## Which of the films with (110) faces that contain gold has the wanted net spin moment per atom

Among 9 films with (110) faces that contain gold, the question is which has a net spin moment per atom of 1.9 μB, within 0.1 μB. To answer it, candidates are calculated in turn with PBE in VASP. For each candidate, the mean nearest-neighbour distance is already known from previous calculations:

```
candidate       crystal structure                     film  mean nearest-neighbour distance (Å)
Ti2Cu5Au3(110)                  –  10 Å, Ti at the surface                               2.6655
NiAu2Pd(110)               P4/mmm                    4.1 Å                               2.6386
NiAu(110)                  P4/mmm                    6.3 Å                               2.6227
Fe2CoAu(110)                 Pmmm                    8.7 Å                               2.4913
Zn2CoAu(110)               P4/mmm                    4.4 Å                               2.4996
VAu4(110)                    I4/m                   13.8 Å                               2.8136
Ni2AuPt(110)                    –   8 Å, Au at the surface                               2.5840
Mn2NiAu(110)               P4/mmm                    8.3 Å                               2.5505
MnCo2Au(110)                 Pmm2                    6.4 Å                               2.4490
```

Earlier data on films with (110) faces that contain gold show a tendency that helps here. Those with a larger mean nearest-neighbour distance mostly have a smaller net spin moment per atom, and the next candidate is chosen accordingly.

The first candidate is Ti2Cu5Au3(110), with a net spin moment per atom of 0.1 μB. The result falls short, and the next choice is Fe2CoAu(110), whose mean nearest-neighbour distance of 2.4913 Å is smaller. It yields 1.8 μB. The search ends with this crystal, after two runs.